At which share of Si replaced by Ge does the mean nearest-neighbour distance of SiO2 (P4_12_12) reach 1.638 Å, within 0.006 Å? Calculations with MACE-MPA-0 in MACE answer this. Only the settings 0, 25, 50, 75 and 100 % are available for calculation.

A first calculation at 75 % yields 1.708 Å.

We are above the target but cannot yet tell which way to move, so the next run uses 25 % and returns 1.638 Å.

The value falls inside the tolerance around the target, which ends the search after two runs.